At what thickness of a film with (100) faces is the minimum direct gap of ZnGeN2 (Pna2_1) equal to 1.13 eV, within 0.01 eV? We answer with LDA runs in SIESTA. Structures: relaxed with PBEsol before the calculations reported here. The available settings are limited to 5.4, 8.2, 10.9 and 13.6 Å.

The first run, at 10.9 Å, gives 1.15 eV.

This is too high, and one run cannot show which way to go, so a second run is made at 5.4 Å. It gives 1.70 eV.

Moving this way made things worse. A run at 13.6 Å, on the other side, gives 1.13 eV.

This is within the tolerance, and the search stops here, after three runs.

The table below collects each run in turn, from first to last.

| thickness (Å) | minimum direct gap (eV) |
|---|---|
| 10.9 | 1.15 |
| 5.4 | 1.70 |
| 13.6 | 1.13 |